### Finding the biaxial strain in the (0001) plane that gives MoN (P6_3mc) the wanted strain normal to the plane

This entry searches for the biaxial strain in the (0001) plane at which the strain normal to the plane of MoN (P6_3mc) is 0.74 %, allowing 0.10 %. PET-OMAD-S calculations in UPET supply the values. The setup allows runs at -2, -1, +1 and +2 %, with no settings in between or beyond these.

The first run, at +2 %, gives -1.41 %. So far the result is too low. It is known that a crystal that is stretched in a plane usually gets thinner across it. That points to +1 % as the next setting, and it gives -0.70 %. Linearly, the last two runs point to about -1.0 %. The run at -1 %, as close as the settings allow, gives 0.72 %. That is close enough to the target of 0.74 %, and the search stops after three runs.